## Screening crystals that contain indium by Debye temperature

Which of 15 crystals that contain indium has a Debye temperature of 180 K, within 20 K? To answer this, PBEsol calculations in SIESTA were run for one candidate at a time. Each candidate's mean nearest-neighbour distance, as obtained in earlier calculations, is given in the following table.

| candidate | structure | mean nearest-neighbour distance (Å) |
|---|---|---|
| La3InB | Pm-3m | 2.850 |
| AlInP2 | P-4m2 | 2.432 |
| In2CdO4 | spinel | 2.203 |
| La3InC | Pm-3m | 2.810 |
| InCd2CuS4 | I-42m | 2.382 |
| AlGaIn2O6 | P-6m2 | 1.970 |
| Sc2InN3 | P-3m1 | 2.252 |
| AlGa2InS6 | R3 | 2.419 |
| LiInS2 | I-42d | 2.437 |
| Li2InPb | Heusler | 2.974 |
| AlInO3 | R32 | 1.982 |
| ZnIn2 | fluorite | 2.821 |
| InCdPS | R3m | 2.523 |
| AlIn2Sb3 | I-4m2 | 2.757 |
| YScInN3 | I4mm | 2.263 |

For crystals that contain indium, earlier results indicated that the Debye temperature was mostly lower when the mean nearest-neighbour distance was larger. Candidates were picked on that basis.

The search began with YScInN3, which gave 589 K.

The result lay above the target. The next candidate, Li2InPb, had a larger mean nearest-neighbour distance (2.974 Å) and gave 197 K.

It matched 180 K within the tolerance, which identified it as the crystal looked for. The search took two runs.